Among 11 indium-doped crystals, which reaches a change in volume per atom of 0.4 % to within 0.1 %? Quantum ESPRESSO 7.5 calculations with PBEsol, one candidate at a time, will tell.

Table: distance to the site's neighbours of each candidate, from earlier calculations.

| candidate | crystal structure | defect | mean distance to neighbours (Å) |
|---|---|---|---|
| SiGe5 | P3m1 | In-doped, cell of 24 atoms | 2.57 |
| CdPbSeS | R3m | In-doped, cell of 28 atoms | 2.81 |
| ZnSiAs2 | I-42d | In-doped, cell of 32 atoms | 2.62 |
| ScAl2GaO6 | R3 | In-doped, cell of 40 atoms | 2.15 |
| ScAlO3 | R32 | In-doped, cell of 40 atoms | 2.15 |
| W2Si3C5 | R3m | In-doped, cell of 40 atoms | 2.12 |
| MnMoO4 | P2/c | In-doped, cell of 24 atoms | 2.15 |
| Ba2ZrSnO6 | P4/mmm | In-doped, cell of 40 atoms | 2.13 |
| Ba3LiN | P6_3/mmc | In-doped, cell of 30 atoms | 4.03 |
| MgZnGe2O6 | R3 | In-doped, cell of 40 atoms | 2.10 |
| MgGeAs2 | I-42d | In-doped, cell of 32 atoms | 2.61 |

The distance to the site's neighbours serves as a guide here, since earlier results for indium-doped crystals show that a larger distance to the site's neighbours mostly comes with a smaller change in volume per atom.

We start with In-doped SiGe5 and obtain 2.4 %. The value exceeds the target, so the next candidate has a larger distance to the site's neighbours. In-doped CdPbSeS, at 2.81 Å, gives 0.4 %. This crystal is the one sought, and the search ends here.